## Which biaxial strain in the (001) plane puts the density of HfO2 (I4_1/amd) where we want it

To find the biaxial strain in the (001) plane that brings the density of HfO2 (I4_1/amd) to 8.57 g/cm³ (within 0.01 g/cm³), I ran a series of PET-OMAD-S calculations with UPET 0.3.1. Only the following settings are available for the runs: -3, -2, -1 and 0 %.

At 0 % the result is 8.45 g/cm³.

At this point the result is too low. The physics helps here: stretching a crystal usually lowers its density. So -2 % is the sensible next step, and it returns 8.56 g/cm³.

That is within the tolerance, so the search stops here.